Target: a volume per atom of 21.56 Å³, within 0.60 Å³, among 8 crystals of space group P3m1. Each candidate is calculated in turn with rev-vdW-DF2 in VASP 6.6.1.

Listed below is the mean atomic mass of each candidate, known in advance.

| candidate | mean atomic mass (u) |
|---|---|
| ReSnTe4 | 136 |
| B2SbN3 | 31 |
| HfSnSe2S2 | 87 |
| Hf2Si6Ge3C5 | 50 |
| Sc2Ge2Te5 | 97 |
| Si2SnPbC2 | 68 |
| Ga2GeBi2Te7 | 127 |
| Nb4TeSe4S3 | 76 |

Among crystals of space group P3m1, a higher mean atomic mass has mostly gone with a larger volume per atom in earlier results, and the search uses this as a guide. The first candidate is B2SbN3, and its volume per atom comes out as 11.11 Å³. With the result too low, the search moves to HfSnSe2S2, whose mean atomic mass is 87 u, a higher value. It yields 24.08 Å³. From the last two results, a linear estimate calls for a mean atomic mass of roughly 76 u. Next is Nb4TeSe4S3, with 76 u, returning 21.57 Å³. The crystal meets the requirement, so no further candidates are checked. Total: three runs.